Finding the biaxial strain in the (001) plane that gives NaCdSb (Pnma) a chosen volume per atom

For NaCdSb (Pnma), we search for the biaxial strain in the (001) plane that brings the volume per atom to 27.2 Å³, accepting any result within 0.1 Å³. All runs use MACE-MPA-0 in MACE. Runs are available at -0.8, 0, +0.8 and +1.6 % and at no other settings.

A first calculation at +1.6 % returns 27.9 Å³. The value obtained so far is too high. Since stretching a crystal usually gives it more volume, the next run uses +0.8 %, which gives 27.7 Å³. The linear estimate from the last two runs is about −1.20 %. The nearest setting we can use is −0.8 %, and it gives 27.2 Å³. This is within the tolerance, so the search is complete.

Below is a summary of all runs described in this section, in the order in which they were carried out.

```json
[
  {"strain (%)": 1.6, "volume per atom (Å³)": 27.9},
  {"strain (%)": 0.8, "volume per atom (Å³)": 27.7},
  {"strain (%)": -0.8, "volume per atom (Å³)": 27.2}
]
```